We run Quantum ESPRESSO with PBEsol at several values of the pressure until the longitudinal speed of sound of AlH3 (R-3c) lies within 0.05 km/s of 8.86 km/s. Runs are possible only at 0, 1.5, 3, 4.5 and 6 GPa, and the search therefore stays within this set.

At 6 GPa, the first calculation yields 9.11 km/s. The first run uses the outermost setting and returns a value that is too high, so every remaining candidate lies on one side of it. The next run uses 3 GPa and gives 8.65 km/s.

Drawing a straight line through the last two results, we expect the target at about 4.4 GPa. The run at 4.5 GPa, the nearest setting, yields 8.89 km/s. With this result inside the tolerance around the target of 8.86 km/s, the search concludes after three runs.